**Memo: biaxial strain in the (10-10) plane needed to reach a target volume per atom for GaAlN2 (P3m1)**

The task is to locate the biaxial strain in the (10-10) plane at which GaAlN2 (P3m1) reaches a volume per atom of 10.91 Å³, with a tolerance of 0.01 Å³. Calculations were done with PBEsol in Quantum ESPRESSO. Only the following settings can be checked: 0, +0.5, +1 and +1.5 %.

First, at +1 %: 11.07 Å³.

So far the value is too high, and stretching a crystal usually gives it more volume. On that basis 0 % is next. Outcome: 10.92 Å³.

That is within tolerance of the target, so the search stops here.